To find which of 10 films that contain chlorine came to an electron affinity of 2.03 eV, within 0.10 eV, candidates were calculated singly in GPAW 26.7.0 with r2SCAN. Values of mean nearest-neighbour distance from earlier calculations were available for all candidates and are given below.

| candidate | crystal structure | film | mean nearest-neighbour distance (Å) |
|---|---|---|---|
| Rb2SnCl6(111) | Fm-3m | 17.5 Å | 2.6866 |
| BaCl2(001) | Pnma | 4.7 Å | 3.0514 |
| CsCl(110) | CsCl type | 5.6 Å | 3.4971 |
| LiCl(110) | rock salt | 9.0 Å | 2.4594 |
| NaCl(001) | rock salt | 14.0 Å | 2.7857 |
| ZrBN2Cl(100) | I-4m2 | 5.9 Å | 1.7413 |
| SrCaPCl(110) | P4/mmm | 12.1 Å | 2.8787 |
| AgCl(001) | rock salt | 10.9 Å | 2.7515 |
| Cd2PCl(11-20) | P3m1 | 8.6 Å | 2.5006 |
| CaCl2(111) | fluorite | 11.5 Å | 2.9004 |

Among films that contain chlorine, a larger mean nearest-neighbour distance had mostly gone with a smaller electron affinity in earlier results. The choice was guided by this.

CsCl(110) was calculated first. Its electron affinity was 0.58 eV. Too low. The search moved to a smaller mean nearest-neighbour distance and chose BaCl2(001), at 3.0514 Å, which gave 1.86 eV. A linear estimate from the last two results placed the target near a mean nearest-neighbour distance of 2.9922 Å. The closest candidate left was CaCl2(111), with 2.9004 Å, which gave 2.05 eV. This crystal matched the target of 2.03 eV, and the search was ended after three runs.